## Selecting from crystals of space group C2/m by band gap

Among 13 crystals of space group C2/m, which one has a band gap of 1.260 eV, within 0.070 eV? To answer this, we calculate the band gap with HSE06 in VASP, one candidate after another. The geometries were not relaxed with the same method. They had been relaxed with r2SCAN+D3(BJ) in advance. Below, the candidates appear with their known mean atomic mass.

| candidate | mean atomic mass (u) |
|---|---|
| Pt3SnSe8 | 111.3 |
| ZrHfS4 | 66.3 |
| Bi6Te7Se2 | 153.7 |
| Pt3SnTe8 | 143.7 |
| Ga6Te7Se2 | 98.0 |
| In2Te3 | 122.5 |
| ZnHgSe2 | 106.0 |
| Se | 79.0 |
| Sb6Te7Se2 | 118.8 |
| Pt3SnS8 | 80.0 |
| BiSbSe3 | 113.5 |
| BiSbS3 | 85.4 |
| Sc6Te7Se2 | 88.1 |

Earlier results suggest a rule that holds for crystals of space group C2/m. Where the mean atomic mass is higher, the band gap is mostly smaller. We follow this rule in choosing candidates.

1. The starting candidate is Pt3SnTe8. The value obtained is 0.000 eV.
2. Too low. We move to a lower mean atomic mass and select Ga6Te7Se2, with 98.0 u. There the value is 0.000 eV.
3. The value is too low. A lower mean atomic mass is called for, so ZrHfS4 comes next (66.3 u). The result is 1.728 eV.
4. The last two results define a straight line. It reaches the target at a mean atomic mass of about 74.9 u. Among those left, Se is closest, at 79.0 u, and gives 0.000 eV.

This search closes without a result after four runs. Its guiding rule and the values found so far point to a mean atomic mass above 66.3 u and below 79.0 u. No candidate left untried lies in that window. The best approach was 1.728 eV, for ZrHfS4.